## A crystal with a chosen transverse speed of sound among crystals of space group P4/nmm that contain nitrogen

Among 12 crystals of space group P4/nmm that contain nitrogen, we look for a crystal whose transverse speed of sound equals 4.01 km/s within 0.08 km/s. Each candidate is calculated in turn with MACE-MPA-0 in MACE 0.3.16.

The following table gives the mean atomic mass of each candidate, available before the search.

| candidate | mean atomic mass (u) |
|---|---|
| HfTiN2 | 63.59 |
| HfTaN | 124.48 |
| TaNbN | 95.95 |
| YScN2 | 40.47 |
| TaCrN | 82.32 |
| ZrHfN2 | 74.43 |
| TiVN | 37.61 |
| ScInN2 | 46.95 |
| NbCr2WN2 | 68.13 |
| ZrNbCN | 52.54 |
| TiCrN2 | 31.97 |
| CrMoN | 53.98 |

For crystals of space group P4/nmm that contain nitrogen, earlier results link a higher mean atomic mass to a lower transverse speed of sound in most cases, which directs the search.

For NbCr2WN2, the first candidate, we obtain a transverse speed of sound of 3.11 km/s. To bring the value up, we select TiVN, whose mean atomic mass of 37.61 u is lower, and obtain 4.58 km/s. The straight line through the last two results meets the target at a mean atomic mass of about 49.44 u, so ScInN2, with 46.95 u, comes next. It gives 4.01 km/s. The result identifies this crystal as the one sought.